Tuning the volume per atom of YHSe (P-6m2) by strain along [11-20] under uniaxial stress

At which strain along [11-20] under uniaxial stress does the volume per atom of YHSe (P-6m2) equal 15.751 Å³, within 0.020 Å³? LDA calculations in VASP 6.6.1 are used to answer this. Runs are available at -2.4, -1.2, 0, +1.2 and +2.4 % and at no intermediate or further settings.

At +2.4 %, the first calculation gives 15.863 Å³. Because stretching a crystal usually gives it more volume, a value that is too high indicates which side to search. The next setting was 0 %, and the result was 15.637 Å³. From the last two runs, a linear estimate gives roughly +1.2 %. The next run is therefore at +1.2 %, the nearest possible setting, and gives 15.749 Å³. Since this is close enough to 15.751 Å³, the search is complete.